Target: defect formation energy of 15.0 eV, tolerance 0.2 eV. Candidates: 10 point defects in crystals that contain hafnium. Method: PBE. Program: VASP 6.6.1. Calculations are made one candidate at a time.

The candidates and their maximum shift of a host atom, as obtained in earlier calculations:

| candidate | crystal structure | defect | max. shift of a host atom (Å) |
|---|---|---|---|
| HfTi3O8 | P-4m2 | Ti vacancy (site 2 of 2), cell of 47 atoms | 0.5 |
| HfTiSi4 | P2/c | Ti vacancy, cell of 23 atoms | 0.2 |
| Hf10CuSn7 | P-31m | Sn-on-Hf antisite (14-fold site), cell of 36 atoms | 0.1 |
| HfGeSn2O8 | Imm2 | Hf-on-Sn antisite (site 1 of 2), cell of 36 atoms | 0.0 |
| HfTiS4 | Pc | Hf-on-Ti antisite, cell of 24 atoms | 0.1 |
| Zr4HfN5 | R-3m | Zr vacancy (site 1 of 2), cell of 29 atoms | 0.1 |
| Hf5CN4 | I4/m | H interstitial, cell of 31 atoms | 0.1 |
| HfTiCN | P4/mmm | C-on-N antisite, +0.5% biaxial strain in the (001) plane, cell of 32 atoms | 0.1 |
| ZrHf2CN2 | P-3m1 | Zr vacancy, cell of 23 atoms | 0.1 |
| HfTiSi2O8 | Cmmm | O vacancy (next to 1 Hf, 1 O and 2 Si), cell of 23 atoms | 0.4 |

Earlier results for point defects in crystals that contain hafnium show that those with a larger maximum shift of a host atom mostly have a higher defect formation energy. This guides the choice of candidates. Candidate 1: the Hf-on-Sn antisite in HfGeSn2O8. Calculated defect formation energy: -5.8 eV. Below target. Selecting a larger maximum shift of a host atom: the Ti vacancy in HfTi3O8, maximum shift of a host atom 0.5 Å, result 15.1 eV. The search is complete: the crystal sought has been identified after two runs.